We search 10 crystals of space group P2_1/m for one whose shear modulus equals 70 GPa within 3 GPa. Each candidate requires a calculation with PET-OMAD-S, carried out in UPET.

Values of the mean nearest-neighbour distance from earlier calculations are available for all candidates and are listed below.

| candidate | mean nearest-neighbour distance (Å) |
|---|---|
| PdSnTe2 | 2.685 |
| TiPtSi2 | 2.455 |
| Pt2SiGe | 2.443 |
| YInN2 | 2.325 |
| Pt2TeS | 2.388 |
| Ge2SnN4 | 1.865 |
| TaNb | 2.814 |
| InBiS2 | 2.638 |
| Ta3VC4 | 2.153 |
| In6Se7 | 2.721 |

Since earlier results for crystals of space group P2_1/m show that a larger mean nearest-neighbour distance mostly comes with a lower shear modulus, the candidates are chosen with this in mind.

The calculation for YInN2, the first candidate, yields 97 GPa. The value is above the target, which points to a larger mean nearest-neighbour distance. Accordingly, TiPtSi2 (mean nearest-neighbour distance 2.455 Å) is calculated and gives 71 GPa. With this value the target of 70 GPa is met within the tolerance, and this crystal is taken as the one sought.